Out of 11 films with (110) faces, the goal is one with an ionisation energy of 6.011 eV, within 0.200 eV. Candidates are calculated one after another with PBE0@PBE in GPAW. Before these calculations, the structures had been relaxed with a different method, r2SCAN.

Previous calculations have already provided the band gap of all candidates, as shown here:

```
candidate,crystal structure,film,band gap (eV)
AlAs(110),zinc blende,10.0 Å,2.09
Cs3AlF6(110),Fm-3m,6.5 Å,7.50
ZnF2(110),rutile,10.2 Å,6.41
MgO(110),rock salt,14.9 Å,4.50
BN(110),zinc blende,7.7 Å,4.62
SiGeO4(110),C222_1,15.0 Å,7.03
H4BrN(110),P-43m,8.4 Å,5.60
SiC(110),zinc blende,"9.2 Å, H-capped",3.62
GaN(110),zinc blende,9.5 Å,3.44
Li3ICl2(110),I4/mmm,13.7 Å,6.36
PbTe(110),rock salt,13.7 Å,1.92
```

Among films with (110) faces, a larger band gap has mostly gone together with a higher ionisation energy in earlier results, and we can use that to pick candidates.

1. For GaN(110), the first one tried, the ionisation energy is 6.931 eV.
2. That is too high, so the next candidate should have a smaller band gap: AlAs(110), with 2.09 eV. It gives 6.104 eV.

So this crystal is the one, found after two runs.